Question: at which biaxial strain in the (001) plane does the density of La4SeSO4 (P2/m) reach 5.726 g/cm³, within 0.010 g/cm³? Calculations with PBE in SIESTA are used to find out. We can set up runs at 0, +1.2, +2.4 and +3.6 % and at no other setting.

Run 1, at 0 %, yields 5.882 g/cm³.

Current value too high. As stretching a crystal usually lowers its density, +1.2 % is the setting to try now. It gives 5.802 g/cm³.

Straight-line estimate: +2.3 %. The run at +2.4 %, nearest to it, yields 5.722 g/cm³.

This meets the target of 5.726 g/cm³. Search ends.